### A prescribed density for CdS (zinc blende) and the biaxial strain in the (001) plane required to reach it

Calculations with PBE, performed with VASP 6.6.1, are used to establish at which biaxial strain in the (001) plane the density of CdS (zinc blende) comes to 4.66 g/cm³ within 0.01 g/cm³. The settings open to calculation are restricted to -3.6, -2.4, -1.2 and 0 %.

The starting point is -1.2 %, for which 4.62 g/cm³ is found.

The value obtained so far is too low. Since stretching a crystal usually lowers its density, the next run is made at -3.6 %, which gives 4.71 g/cm³.

A straight line through the last two runs reaches the target at about -2.3 %. The nearest available setting is -2.4 %, which gives 4.66 g/cm³.

With this result the target of 4.66 g/cm³ is reached within the tolerance, and the search is ended.